This section seeks the pressure at which NaLiNb2O6 (R3) attains a density of 4.57 g/cm³, to within 0.01 g/cm³, using MACE-MPA-0 as implemented in MACE 0.3.16. Calculations are available only at 0, 1.5, 3, 4.5 and 6 GPa, so the answer can be given only in terms of these settings.

The search begins at 1.5 GPa, where the calculation yields 4.39 g/cm³. The present value is too low. Given that pressure raises the density, the appropriate step is towards 4.5 GPa, and the run at that setting returned 4.51 g/cm³. Drawing a straight line through the two most recent runs places the target at roughly 6.0 GPa, so the next run is made at the nearest available setting, 6 GPa, and gives 4.57 g/cm³. With this value inside the tolerance, the search is complete, having taken three runs in total.